Which of 10 crystals of three elements has a refractive index of 1.52, within 0.04? We calculated the refractive index with PBE in Quantum ESPRESSO, one candidate at a time. For each candidate, the band gap is already available from earlier calculations and is given in the table below.

| candidate | band gap (eV) |
|---|---|
| PbIBr (P4/nmm) | 1.510 |
| K2CO3 (C2/c) | 3.766 |
| MgSnO3 (R-3) | 2.595 |
| Li8SeO3 (Pm-3m) | 2.728 |
| CsAuSe (Cmcm) | 1.665 |
| GeSiC2 (P-4m2) | 1.512 |
| SnCO4 (I-4) | 2.613 |
| Ag2BrCl (P4/mmm) | 0.627 |
| CaSnF6 (R-3) | 5.386 |
| BaSr3F8 (Pm-3m) | 6.495 |

Earlier results for crystals of three elements show that those with a larger band gap mostly have a lower refractive index. This trend was used to guide the choice among the candidates.

The search started with SnCO4, whose refractive index comes out as 1.87. Since the result is too high, K2CO3, whose band gap is larger at 3.766 eV, was calculated next, giving 1.52. With the tolerance met, this crystal is identified as the one sought.